Which of 12 crystals that contain cadmium has a density of 6.1 g/cm³, within 0.2 g/cm³? The density is calculated with PBEsol+D3(BJ) in VASP, one candidate at a time. The following table gives the known mean atomic mass for every candidate.

| candidate | structure | mean atomic mass (u) |
|---|---|---|
| CdAu | P4_2/ncm | 155 |
| CdCu3 | Cu3Au type | 76 |
| CdSnTe2 | R-3m | 122 |
| ScCd | CsCl type | 79 |
| CdS | WC type | 72 |
| CdSe | zinc blende | 96 |
| CdS | rock salt | 72 |
| CdSe | wurtzite | 96 |
| CdS | zinc blende | 72 |
| CdS | wurtzite | 72 |
| In3Cd | Fm-3m | 114 |
| CdSe | rock salt | 96 |

Earlier results hold a useful trend for crystals that contain cadmium. Their densities mostly rise with their mean atomic masses, so a higher mean atomic mass points to a higher density, and this guides the choice.

We start with CdSe (rock salt) and obtain 7.4 g/cm³.

Too high, so we move to a lower mean atomic mass. For ScCd, with 79 u, the result is 6.4 g/cm³.

The value exceeds the target. A crystal with a lower mean atomic mass is next, CdCu3 with 76 u, and it gives 9.9 g/cm³.

For CdCu3, the result lies further from the target than before. This shows that the mean atomic mass does not determine everything. To bring the value down, the search moves to a lower mean atomic mass and takes CdS (WC type) (72 u), which gives 6.1 g/cm³.

This is the crystal sought. It was found after four runs.